**Screening crystals with the Heusler structure for a target density of states near the Fermi level**

Which of 9 crystals with the Heusler structure has a density of states near the Fermi level of 0.554 states/eV per atom, to within 0.040 states/eV per atom? We calculate the density of states near the Fermi level for one candidate at a time, using RPBE in GPAW. Before these calculations, the crystal structures were relaxed with a different method, PBE.

Before we start, here is the mean atomic mass of each candidate, which is known in advance.

\begin{tabular}{lr}
\hline
candidate & mean atomic mass (u) \\
\hline
TaAgRu2 & 123 \\
TiAgRu2 & 89 \\
VCo2Si & 49 \\
MnGaNi2 & 61 \\
VCo2Sn & 72 \\
MnCo2Si & 50 \\
NbAgRu2 & 101 \\
Co2RuSi & 62 \\
LiPd2Sn & 85 \\
\hline
\end{tabular}

In earlier results for crystals with the Heusler structure, the mean atomic mass and the density of states near the Fermi level mostly rise together, with a higher mean atomic mass going with a higher density of states near the Fermi level. This tells us which candidate to pick.

First, LiPd2Sn: the calculation gives 0.397 states/eV per atom.

That is too low, so we pick a crystal with a higher mean atomic mass: NbAgRu2, whose mean atomic mass is 101 u. It gives 1.304 states/eV per atom.

A straight line through the last two results puts the target at a mean atomic mass of about 88 u. Of the crystals left, TiAgRu2 comes nearest, with 89 u, and it gives 1.030 states/eV per atom.

Here the search finishes, and it has not turned up the crystal we wanted. Based on our results and on the rule used to choose candidates, a mean atomic mass between 85 u and 89 u would be expected, but none of the candidates still untried has one. Of everything we computed, LiPd2Sn's value of 0.397 states/eV per atom was the closest.